We searched 12 crystals of space group C2/m for one with a band gap of 1.232 eV, to within 0.070 eV. Candidates were calculated one after the other with rSCAN in VASP 6.6.1. The crystal structures used here had been relaxed beforehand with PBEsol.

For all candidates, the mean atomic mass is already known. The values are given in the following table.

| candidate | mean atomic mass (u) |
|---|---|
| CdPd2Pt | 130.1 |
| TaFePb2O6 | 74.7 |
| FeCoPt | 103.3 |
| Sb4Te3Se3 | 110.7 |
| NaFeO2 | 27.7 |
| Sn6Te3Se2S | 107.1 |
| Ge6Te3Se2S | 84.0 |
| Ag2SnPbS4 | 83.7 |
| Rb2LuYMg8Sb8 | 80.2 |
| Tl2PbSe3 | 142.1 |
| HfTiO4 | 48.4 |
| Li2VO2 | 19.4 |

The choice is guided by earlier results for crystals of space group C2/m: those with a higher mean atomic mass mostly have a smaller band gap. A first calculation for Tl2PbSe3 gives 0.000 eV. Since the result is too low, we moved to a lower mean atomic mass and calculated Ge6Te3Se2S (84.0 u), obtaining 0.149 eV. The value lies below the target. A crystal with a lower mean atomic mass is therefore next: HfTiO4, whose mean atomic mass is 48.4 u. It gives 3.127 eV. A linear estimate from the last two results places the target near a mean atomic mass of 71.1 u. The closest remaining candidate is TaFePb2O6, at 74.7 u, which gives 1.155 eV. The search did not yield a suitable crystal for the target of 1.232 eV. Based on the values obtained and the rule used to choose candidates, such a crystal should have a mean atomic mass between 48.4 u and 74.7 u. There is no untried candidate in this range. The nearest value was that of TaFePb2O6, 1.155 eV.